The question was which of these 8 point defects in crystals that contain aluminium has a defect formation energy of 9.580 eV, give or take 0.400 eV. I ran the candidates one by one with PET-OMat-S in UPET. Here is the maximum shift of a host atom of each candidate from earlier calculations.

```
candidate   crystal structure                                             defect  max. shift of a host atom (Å)
AlPt                    P2_13                   H interstitial, cell of 33 atoms                           0.07
Al2Ga2GeO8                 Cm         Al vacancy (6-fold site), cell of 25 atoms                           0.30
Al5GaAs6                 C2/m  Ga-on-Al antisite (site 2 of 3), cell of 36 atoms                           0.05
Ga3AlAs4                 P3m1  Al-on-Ga antisite (site 2 of 3), cell of 32 atoms                           0.01
TiAl2Mo3C2               P3m1  Al-on-Mo antisite (site 2 of 3), cell of 32 atoms                           0.04
AlGa2InAs4                 Pm                       Al vacancy, cell of 31 atoms                           0.58
Ta2NbAl9                 C2/m                   N interstitial, cell of 37 atoms                           0.16
AlBiO3                    R3c                       Al vacancy, cell of 39 atoms                           0.43
```

The choice follows a trend seen for point defects in crystals that contain aluminium: where the maximum shift of a host atom is larger, the defect formation energy is mostly higher too.

I started with the N interstitial in Ta2NbAl9, which gave 0.592 eV. That falls short. A crystal with a larger maximum shift of a host atom should help, so I ran the Al vacancy in AlBiO3, whose maximum shift of a host atom is 0.43 Å. It gave 9.778 eV. This one fits, so I stopped here.